Which of the 14 crystals of space group R-3m reaches an effective electron mass of 0.40 mₑ, within 0.02 mₑ, follows from calculations with PBEsol in VASP 6.6.1, run for one candidate at a time. Earlier calculations provide the band gap of every candidate. The table shows these values.

| candidate | band gap (eV) |
|---|---|
| SrZn3O4 | 1.4 |
| LiBiTe2 | 1.0 |
| Sr2PCl | 1.3 |
| RbYO2 | 3.6 |
| InAuS2 | 0.8 |
| Sr2SO | 2.2 |
| RbBiO2 | 0.8 |
| KBiO2 | 0.9 |
| LuAgO2 | 2.2 |
| Li4BrN | 1.7 |
| RbLaO2 | 3.3 |
| Cs2CdS2O6 | 3.3 |
| RbBiS2 | 1.3 |
| Sc2GaInN4 | 1.6 |

Earlier results for crystals of space group R-3m show that those with a larger band gap mostly have a larger effective electron mass. This guides the choice of candidates.

Starting with RbYO2, the search obtains 0.58 mₑ. Too high. A candidate with a smaller band gap follows, namely Sr2SO at 2.2 eV, and yields 0.44 mₑ. A straight line through the last two results reaches the target at a band gap near 1.8 eV. Nearest among those left is Li4BrN (1.7 eV), with a result of 0.39 mₑ. The crystal therefore fits the target, which ends the search.